# Finding the pressure that gives K2SrH2Br2 (P4/mmm) a target lattice parameter a

For K2SrH2Br2 (P4/mmm), I searched for the pressure that brings the lattice parameter a to 4.439 Å ± 0.020 Å. All runs used r2SCAN+D3(BJ) in VASP. Only the settings 0, 2, 4 and 8 GPa are open to me for calculations.

I began with a run at 2 GPa, which gave 4.535 Å. So far the result is too high. It is known that pressure usually shortens the lattice parameters. On that basis I continued with 4 GPa, which gave 4.438 Å. The result lies within the tolerance of the target, so no further runs are needed.